For BAs (zinc blende), the shear strain between [110] and [001] is sought at which the mean nearest-neighbour distance equals 2.0430 Å within 0.0010 Å. All runs use LDA in Quantum ESPRESSO. Of all possible settings, only 0, +1.12, +2.25 and +3.38 % are covered by calculations.

The first run, at 0 %, gives 2.0560 Å.

Too high a value at the very first setting, which lies at one end of the range, leaves settings on one side only. Of these, +1.12 % is tried next and gives 2.0494 Å.

Drawing a straight line through the two latest results puts the target near +2.2 %. At +2.25 %, the nearest setting, the result is 2.0428 Å.

The search is complete after three runs, since the result lies within the tolerance.